Target: an in-plane stress of 2.77 GPa for BaSnO3 (cubic perovskite), within 0.60 GPa. The setting to vary is the biaxial strain in the (111) plane. All runs use rigid-ion Morse in LAMMPS. Only -2, -1, +1 and +2 % can be used. Other settings are not available for runs.

At -2 %, the first calculation gives -6.85 GPa. The value so far is too low. It is known that more stretching needs more tensile stress. The next setting is therefore +1 %. It gives 3.05 GPa. This lies within the tolerance. The search took two runs. Exactly 2.77 GPa would lie at about +0.92 %. This follows from interpolation between the runs.